Out of 11 crystals that contain tellurium, one with a band gap of 0.36 eV is sought, within 0.07 eV. Each candidate is calculated in turn with r2SCAN in the unnamed plane-wave code.

Previous calculations provide the formation energy for all candidates:

| candidate | structure | formation energy (eV/atom) |
|---|---|---|
| Zn2TeSe | I-42d | -0.691 |
| MgZn4Te5 | R3m | -0.652 |
| RhTe | NiAs type | -0.345 |
| SnPb3Te4 | C2/m | -0.447 |
| GeSn2TeSe3 | P1 | -0.251 |
| MgZn2HgTe4 | P-4m2 | -0.580 |
| MoTe3O12 | P4/mmm | -1.081 |
| Sn4Te2SeS | P4/mmm | -0.272 |
| HgZnTe2 | P3m1 | -0.353 |
| Mg3ZnTe4 | P-43m | -0.923 |
| Ag4Te3 | R-3m | -0.018 |

The search relies on a trend seen in earlier results for crystals that contain tellurium. Those with a higher formation energy mostly have a smaller band gap. For a start, Ag4Te3 is taken. Its band gap is 0.00 eV. The value lies below the target, so the next candidate needs a lower formation energy. GeSn2TeSe3, with -0.251 eV/atom, gives 0.00 eV. That is too low, so the next candidate has a lower formation energy: RhTe, with -0.345 eV/atom. It gives 0.00 eV. Since the value is too low, SnPb3Te4 is chosen next for its lower formation energy, -0.447 eV/atom. It gives 0.78 eV. The last two results, on a straight line, point to a formation energy of about -0.392 eV/atom. Among those left, HgZnTe2 is closest with -0.353 eV/atom. Its result is 0.39 eV. The result meets the target value 0.36 eV. This crystal is the one sought, found after five runs.